# Screening crystals that contain arsenic by formation energy

Which of 14 crystals that contain arsenic reaches a formation energy of −0.5037 eV/atom, within 0.0100 eV/atom? We answer by computing candidates in turn with PBE+D3 in GPAW.

The mean atomic mass is already known for every candidate, as listed below.

| candidate | structure | mean atomic mass (u) |
|---|---|---|
| MgZnAsI | P3m1 | 73 |
| Al4SbAs3 | Amm2 | 57 |
| AlInBiAs | P3m1 | 106 |
| Al2GaAs3 | I-4m2 | 58 |
| Ga3InAs4 | P-43m | 78 |
| AlIn2As3 | P3m1 | 80 |
| Ga4SbAs2P | I-42m | 73 |
| Al3AsPN | P3m1 | 33 |
| Al2AsP | P3m1 | 40 |
| GaInAs2 | Cm | 84 |
| AsI3 | R-3 | 114 |
| GaInAs2 | P-4m2 | 84 |
| AlGa2As3 | P3m1 | 65 |
| Al2BiAs | P3m1 | 84 |

Earlier results for crystals that contain arsenic show that a higher mean atomic mass mostly goes with a higher formation energy. This trend guides the choice of candidates.

1. The search begins with GaInAs2 (Cm). Its formation energy is −0.2931 eV/atom.
2. The result is too high. We therefore pick a crystal with a lower mean atomic mass: Al4SbAs3, at 57 u. It gives −0.3716 eV/atom.
3. This exceeds the target. The next candidate has a lower mean atomic mass. We choose Al3AsPN, with 33 u, which yields −0.5042 eV/atom.

With −0.5042 eV/atom, Al3AsPN lies within the tolerance. The search ends after three runs.